## Picking a crystal by its elastic constant C13 among crystals of space group I-4m2 that contain nitrogen

The task: find, among 10 crystals of space group I-4m2 that contain nitrogen, a crystal whose elastic constant C13 is 121.0 GPa within 0.9 GPa. We run PBEsol in the unnamed code, one candidate at a time. The table shows the mean nearest-neighbour distance of every candidate, taken from earlier calculations.

<table>
<tr><th>candidate</th><th>mean nearest-neighbour distance (Å)</th></tr>
<tr><td>ZrHf2TaN4</td><td>2.23</td></tr>
<tr><td>Hf2NbAlN4</td><td>2.10</td></tr>
<tr><td>Nb4CN2</td><td>2.15</td></tr>
<tr><td>TiMoN</td><td>2.06</td></tr>
<tr><td>YSc2InN4</td><td>2.24</td></tr>
<tr><td>Ga2InN3</td><td>1.99</td></tr>
<tr><td>ZrHfTi2N4</td><td>2.16</td></tr>
<tr><td>Hf2TiNbN4</td><td>2.18</td></tr>
<tr><td>AlGa2In2N5</td><td>1.98</td></tr>
<tr><td>Ti2Mo2CN</td><td>2.01</td></tr>
</table>

The choice follows a trend seen for crystals of space group I-4m2 that contain nitrogen. Earlier results show that a larger mean nearest-neighbour distance mostly comes with a lower elastic constant C13.

1. Starting with Ti2Mo2CN, we get 132.4 GPa.
2. Above the target, so a larger mean nearest-neighbour distance is next: Hf2NbAlN4 with 2.10 Å. Result: 121.4 GPa.

That is close enough to 121.0 GPa. This crystal is the answer, and the search took two runs.